This report covers a search for the biaxial strain in the (0001) plane that gives SiO2 (P6_422) an in-plane stress of 1.268 GPa within 0.200 GPa, based on PET-MAD-S 1.6 calculations in UPET. The search is confined to -1.6, -0.8, +0.8 and +1.6 %, since runs are possible at these settings only.

The initial calculation is made at -0.8 % and returns -1.137 GPa. Status: the value is too low. It is known that more stretching needs more tensile stress. Setting +1.6 % lies on the side this indicates, and its result is 2.288 GPa. Fitting a straight line to the last two results puts the target near +0.89 %. A run at +0.8 %, the nearest available setting, yields 1.139 GPa. This agrees with the target within tolerance, which ends the search.